**Candidates for a given density from crystals of two elements**

We look for a crystal among 12 crystals of two elements whose density is 8.5 g/cm³, to within 0.4 g/cm³. Each candidate is calculated in turn, using SCAN in VASP.

The table below lists the mean atomic mass of each candidate, which is already known.

| candidate | structure | mean atomic mass (u) |
|---|---|---|
| MgAu3 | Cu3Au type | 153.80 |
| NbO2 | rutile | 41.63 |
| NbP | rock salt | 61.94 |
| MgO | P6_3/mmc | 20.15 |
| YB6 | Pm-3m | 21.97 |
| AlSb | R-3m | 74.37 |
| Ti3Au | Pm-3n | 85.14 |
| ScRu2 | P6_3/mmc | 82.37 |
| Si5Ge | I-4m2 | 35.51 |
| Si5Sn3 | Cm | 62.07 |
| TiW | Cmmm | 115.85 |
| In2Bi | antifluorite | 146.21 |

Among crystals of two elements, a higher mean atomic mass mostly goes with a higher density. The search uses this rule to choose the next candidate.

1. First, NbO2 is calculated. The result is 5.7 g/cm³.
2. The target is higher than this result. A candidate with a higher mean atomic mass is therefore chosen. AlSb, at 74.37 u, gives 5.6 g/cm³.
3. For AlSb, the result went the wrong way. The mean atomic mass alone does not determine the outcome. To raise the result, the search moves to a higher mean atomic mass: Ti3Au, with 85.14 u, gives 8.8 g/cm³.

This crystal fulfils the target of 8.5 g/cm³. The search is complete.